For Ge3SnTeSe3 (Pm), the density depends on the biaxial strain in the (001) plane. Using r2SCAN+rVV10 in VASP, we search for the biaxial strain in the (001) plane that gives 5.61 g/cm³, within 0.01 g/cm³. Consider only -1.2, 0, +1.2 and +2.4 %, since runs at any other setting are not possible here.

The first run, at +1.2 %, gives 5.52 g/cm³. The current result is too low. It is known that stretching a crystal usually lowers its density. The search therefore moves to -1.2 %, which gives 5.71 g/cm³. From the last two runs, a linear estimate gives +0.1 %. The run at the nearest setting, 0 %, yields 5.61 g/cm³. The value is accepted. In total, three runs were made.